At which biaxial strain in the (11-20) plane does the band gap of Zn2SiSnO6 (R3) reach 1.51 eV, within 0.03 eV? We answer this with calculations using PBEsol in VASP. Runs can be done at 0, +1.2, +2.4 and +3.6 %, and at no other setting.

At +2.4 %, the first run gives 1.68 eV. Too high. A single run does not say which way to change the setting, so the next run is at 0 %. It gives 2.02 eV. A straight line through the last two runs reaches the target at about +3.6 %. The nearest available setting is +3.6 %, and it gives 1.49 eV. This lies within the tolerance around the target, and the search is complete after three runs.